Finding a crystal with a given minimum direct gap among crystals that contain silver

The task: find one of 8 crystals that contain silver whose minimum direct gap is 2.975 eV, within 0.060 eV. We calculate candidates one by one with SCAN0 in VASP. All structures are first relaxed with HSE06. Only then do we compute the values.

The mean atomic mass of every candidate is already known. The table lists it.

```
candidate    structure  mean atomic mass (u)
ZnCuAgSiSe4        I-4                  72.6
AgGaS2           I-42d                  60.4
Ag2GeS3         Cmc2_1                  64.1
GaCd2AgS4        I-42m                  66.3
Ba2AgSbO6         I4/m                  60.0
CuAgHgSiSe4        I-4                  89.5
MgCuAgSiSe4        I-4                  67.5
Al2CuAgTe4          P1                  92.0
```

For crystals that contain silver, earlier results link the two properties: when the mean atomic mass is higher, the minimum direct gap is mostly smaller. We choose candidates with this in mind. Al2CuAgTe4 goes first. It gives 1.599 eV. The value falls short. We choose GaCd2AgS4, whose mean atomic mass of 66.3 u is lower. The calculation yields 2.962 eV. That matches the target of 2.975 eV, and we stop here after two runs.